The aim is to find the thickness of a film with (100) faces at which Sc3GaN4 (I4/mmm) has a minimum direct gap of 1.03 eV (within 0.02 eV), using PBE calculations carried out with VASP. At 4.5, 6.7, 9 and 11.2 Å, and at no other setting, runs could be performed.

A value of 0.89 eV is obtained in the first run, at 11.2 Å. At the outermost setting the value already fell short of the target, which leaves settings on one side only. Of these, 6.7 Å is run next, with a result of 1.03 eV. This lies within the tolerance, so the search ends here.